Calculations with PBEsol in the unnamed plane-wave code are run on one candidate at a time to find which of 16 crystals of space group R-3 that contain oxygen has a minimum direct gap of 4.10 eV, within 0.10 eV.

The table sets out the formation energy of every candidate, as known from earlier calculations.

```
candidate,formation energy (eV/atom)
InCuC2O6,-1.2719
SiPbB2O6,-2.3048
ScGaO3,-2.7405
MgGeO3,-2.2219
Li2NbSbO6,-2.1619
HfZnO3,-2.6069
SnPbB2O6,-2.0206
MgSnO3,-2.1604
TeSeO6,-0.5794
La2SnPbO6,-2.4198
CaGeO3,-2.3493
AlCuC2O6,-1.6125
Sc6TeO12,-3.1477
GaCuC2O6,-1.3156
Sr3TeO6,-2.3994
SrTiO3,-3.1413
```

Earlier results for crystals of space group R-3 that contain oxygen show that those with a higher formation energy mostly have a smaller minimum direct gap, which guides the choice. The search starts with AlCuC2O6, which gives 1.43 eV. Below target. Next is ScGaO3, whose formation energy is lower, at -2.7405 eV/atom. It returns 4.40 eV. Drawing a straight line through the last two points gives a formation energy of roughly -2.6266 eV/atom. Nearest among the rest is HfZnO3 (-2.6069 eV/atom), yielding 4.15 eV. This crystal is the one sought, and the search ends.